Among 12 crystals of space group Pbca, we look for one with a lattice parameter a of 5.8018 Å, to within 0.0600 Å. Candidates are calculated one after another with MACE-MPA-0 in MACE.

For each candidate, the mean atomic mass is already available:

| candidate | mean atomic mass (u) |
|---|---|
| ZnBi | 137.2 |
| ZnSb | 93.6 |
| ZrO2 | 41.1 |
| TaO2 | 71.0 |
| ZnAs | 70.2 |
| GeO2 | 34.9 |
| NbO2 | 41.6 |
| CdAs | 93.7 |
| TiO2 | 26.6 |
| CdSb | 117.1 |
| In2O3 | 55.5 |
| SnO2 | 50.2 |

For crystals of space group Pbca, earlier results indicate that the lattice parameter a is mostly larger where the mean atomic mass is higher. The choice of candidates follows this trend. First candidate: In2O3, with 5.5718 Å. To raise the result, ZnAs is taken next, with a higher mean atomic mass of 70.2 u. It gives 5.7694 Å. This is the crystal that was looked for. The search took two runs.